Target: minimum direct gap of 2.89 eV for SiC (P3m1), within 0.01 eV. Setting to vary: biaxial strain in the (0001) plane. Calculations with PBE in VASP. Relaxation was done separately, with PBEsol. The available settings are -3.6, -2.4, -1.2 and 0 %. Nothing in between can be run.

Run 1, at −3.6 %, gives 2.78 eV. The value from the first run was too low. That run was already at an end of the available settings. So the search moves to the one side left. Next is −2.4 %, with 2.85 eV.

By a straight line through the last two points, the target lies at about −1.7 %. The run at −1.2 %, the closest setting available, gives 2.89 eV. This is within the tolerance of the target. The search ends.